At which pressure does the density of La2ScAlO6 (P4/mmm) reach 6.30 g/cm³, within 0.01 g/cm³? This is answered by calculations with r2SCAN in VASP. We can perform runs at 0, 2, 4 and 6 GPa, but at no other settings.

Starting at 2 GPa, the result is 6.18 g/cm³. The present result is too low, and pressure raises the density. This points to 6 GPa as the next setting. There the value comes out at 6.30 g/cm³. The deviation from the target is now within the tolerance. The search therefore ends after two runs.